We now use GPAW 26.7.0 and r2SCAN to find out at what strain along [100] under uniaxial stress the band gap of LuScTa2O8 (Cm) comes to 4.088 eV, allowing a tolerance of 0.005 eV. Only the following settings are available for the runs: -3, -2, -1 and 0 %.

Starting at 0 %, we obtain 4.156 eV. Our first run sat at one end of the range of settings, and the value it gave was too high. The only way forward is towards the other end, so we try −2 % next and obtain 4.091 eV. This is near enough to 4.088 eV, so we stop after two runs.